Which of the crystals of space group Pmm2 meets the longitudinal speed of sound requirement

We search 10 crystals of space group Pmm2 for a longitudinal speed of sound of 7.6 km/s within 0.1 km/s, running PET-MAD-S 1.6 in UPET on one candidate after another. For each candidate, the volume per atom is known from earlier calculations and appears in the following table.

```
candidate	volume per atom (Å³)
Ga2InSbAsP	25.46
Al5InP6	21.31
Al4SbAs3	24.47
Al2Ga4AsP5	20.73
HfTi2MoN4	10.05
TiNbMo2Si4	14.91
ZrHfTi2N4	10.67
GaInSbAs	28.61
BeCdSeS	20.77
In4B4As3P5	18.67
```

Among crystals of space group Pmm2, those with a larger volume per atom mostly have a lower longitudinal speed of sound, according to earlier results. We use this to choose the next candidate.

Starting with TiNbMo2Si4, we obtain 6.5 km/s. That is too low, so the next candidate has a smaller volume per atom: HfTi2MoN4, at 10.05 Å³. It gives 7.6 km/s. That result matches the target within the tolerance, and this crystal is the one the search looks for.